**A target ionisation energy among films with (110) faces**

To find which of 8 films with (110) faces reaches an ionisation energy of 8.082 eV within 0.100 eV, the candidates are calculated one by one with PBE+D3 in SIESTA 5.4.2. Prior to the calculations reported here, each structure was relaxed with PBE.

From earlier calculations, the band gap is available for every candidate. These values appear in the table that follows.

| candidate | crystal structure | film | band gap (eV) |
|---|---|---|---|
| Mg2As2O7(110) | C2/m | 10.4 Å | 3.2 |
| GeSnO4(110) | I4_1md | 9.4 Å | 1.4 |
| GaP(110) | zinc blende | 11.7 Å | 1.2 |
| Na2LiGaAs2(110) | Cmce | 13.9 Å | 0.7 |
| SiO2(110) | I-4 | 12.5 Å | 3.9 |
| SiGeO4(110) | C222_1 | 5.1 Å | 4.1 |
| ZnGeP2(110) | I-42d | 7.8 Å | 0.7 |
| In2Si2O7(110) | C2/m | 10.5 Å | 2.0 |

Earlier results for films with (110) faces show that those with a larger band gap mostly have a higher ionisation energy. This guides the choice among the candidates.

Starting with In2Si2O7(110), the calculation gives 7.107 eV. The result is too low, so the next candidate should have a larger band gap: Mg2As2O7(110), at 3.2 eV, which gives 7.301 eV. Since the value is too low, a crystal with a larger band gap is chosen next. This is SiO2(110), with 3.9 eV, and it gives 8.111 eV. Here the tolerance is met, and this crystal is the one that was looked for.